### Tuning the volume per atom of SrTe (rock salt) through the share of Te replaced by S

For SrTe (rock salt), the share of Te replaced by S is varied until the volume per atom reaches 36.5 Å³ within 0.5 Å³. Each run is a PBEsol calculation in VASP. No values are stored for settings other than 0, 25, 50, 75 and 100 %.

A first calculation at 75 % yields 29.3 Å³. This is too low, and one run does not show which way to go, so a second run follows at 50 %. It gives 31.7 Å³.

The last step went the right way but not far enough, so the next run goes further, to 0 %. It gives 36.2 Å³. This is within the tolerance, so the search ends here.